At which strain along [001] under uniaxial stress does the volume per atom of AlFeCo2 (Heusler) reach 11.017 Å³, within 0.006 Å³? Calculations with PBEsol in the unnamed plane-wave code answer this. Only the settings -3.6, -2.4, -1.2 and 0 % are available for runs.

A first run is made at 0 %. It gives 11.132 Å³. Here the value is too high, and stretching a crystal usually gives it more volume. This points to -1.2 % as the next setting, which yields 11.094 Å³. The last two results, joined by a straight line, reach the target at about -3.6 %. A run at -3.6 %, the nearest setting, gives 11.018 Å³. This is close enough to the target to fall within the tolerance, and the search finishes with three runs.